Target: transverse strain of 0.444 % for Si (diamond), within 0.040 %. Setting to vary: strain along [001] under uniaxial stress. Calculations with SCAN in GPAW. We can compute at -1.6, -0.8, +0.8 and +1.6 % and at no other settings.

Started at +1.6 %. Result: -0.421 %. So far the value is too low. We know that a crystal that is stretched in one direction usually shrinks across it. That points to -0.8 %, which gives 0.219 %. By a straight line through the last two points, the target lies at about -1.64 %. The run at -1.6 %, the closest setting available, gives 0.447 %. This meets the target of 0.444 %. Done after three runs.